Which of 15 crystals of space group Pmma has a formation energy of -2.5222 eV/atom, within 0.1000 eV/atom? Candidates were calculated one at a time using r2SCAN in the unnamed plane-wave code. For all candidates, the mean atomic mass was available beforehand, as listed below.

| candidate | mean atomic mass (u) |
|---|---|
| IrMo | 144 |
| LuYAl2O6 | 41 |
| HfSnO4 | 60 |
| ZrTiO4 | 34 |
| NbVSe4 | 77 |
| NbVO4 | 35 |
| ZnCdSnO4 | 51 |
| Pt2SiGe | 123 |
| ZrTaN2 | 75 |
| Ni2CuGe2 | 65 |
| TiIn | 81 |
| TiWO4 | 49 |
| AgMo | 102 |
| ZnCdPbO4 | 64 |
| NbVS4 | 45 |

Among crystals of space group Pmma, earlier data showed mean atomic mass and formation energy mostly rising together: a higher mean atomic mass usually meant a higher formation energy. Candidates were picked accordingly.

TiIn was calculated first. Its formation energy came out at -0.1811 eV/atom. The value was above the target. ZrTiO4 followed, with a lower mean atomic mass of 34 u, and yielded -3.4893 eV/atom. A linear estimate from the last two results placed the target near a mean atomic mass of 48 u. The closest remaining candidate, TiWO4 at 49 u, returned -2.5761 eV/atom. The result met the target of -2.5222 eV/atom within the tolerance, so this was the crystal being sought.